We looked for the pressure that brings the mean nearest-neighbour distance of AuPd5Sn2 (Amm2) to 2.805 Å (tolerance 0.002 Å), calculating with SevenNet-0 in SevenNet. Calculations can only be run at the following settings: 0, 4, 8 and 12 GPa.

The first run, at 4 GPa, gives 2.791 Å.

Because pressure usually brings the atoms closer together, a result that is too low calls for a move towards 0 GPa. That run gives 2.805 Å. That meets the tolerance, and the search finishes after two runs.